We want a volume per atom of 11.507 Å³ for AlNi6Pd (P4/mmm), within 0.020 Å³. The setting to change is the biaxial strain in the (001) plane. All runs are PET-OMat-S calculations in UPET. The choice is limited to -1.6, -0.8, 0, +0.8 and +1.6 %. A run at a setting in between is not possible.

We start at +0.8 %. The result is 11.672 Å³. The last run gives a value that is too high. The next setting follows from the fact that stretching a crystal usually gives it more volume. It is 0 %, and it gives 11.610 Å³.

The linear estimate from the last two runs is about -1.33 %. The closest setting we can use is -1.6 %. There the result is 11.458 Å³. By a straight line through the last two runs, the target lies near -1.08 %. The nearest setting is -0.8 %. It yields 11.537 Å³. So none of the available settings works. The results for the neighbours -1.6 % and -0.8 % enclose 11.507 Å³, yet both lie outside the tolerance. The nearer one is -0.8 %, with 11.537 Å³. A straight line through both results reaches 11.507 Å³ near -1.10 %.